A search over pressure for a chosen density of RbGaCuAs2 (P-4m2)

For RbGaCuAs2 (P-4m2), the question was at which pressure its density would equal 4.846 g/cm³, to within 0.040 g/cm³. Runs with PET-MAD-S 1.6 in UPET were made to answer it. The calculations were restricted to the settings 0, 2, 4, 6 and 8 GPa, and no other values were accessible.

At 8 GPa, the first run gave 5.426 g/cm³. The result up to this point had been too high. As pressure raises the density, 4 GPa lay on the side that should correct this, and it gave 5.083 g/cm³.

A straight line through the last two runs reached the target at about 1.2 GPa. The nearest available setting was 2 GPa, which gave 4.874 g/cm³. The result lay within the tolerance of the target, so the search for 4.846 g/cm³ was complete after three runs.